### Biaxial strain in the (0001) plane needed for a chosen minimum direct gap in Sb2Te3 (R-3m)

Which biaxial strain in the (0001) plane brings the minimum direct gap of Sb2Te3 (R-3m) to 0.395 eV within 0.005 eV? Runs with r2SCAN+rVV10 in VASP answer this. Calculations exist for -1.5, -1, -0.5 and 0 % and for no other settings.

We start at 0 %. The result is 0.301 eV. After a first run at the end of the range that came out too low, only one direction is left. -0.5 % gives 0.333 eV.

From the last two runs, a straight line hits the target at roughly -1.47 %. At -1.5 %, the closest setting, the result is 0.396 eV. This is within the tolerance, so the search ends.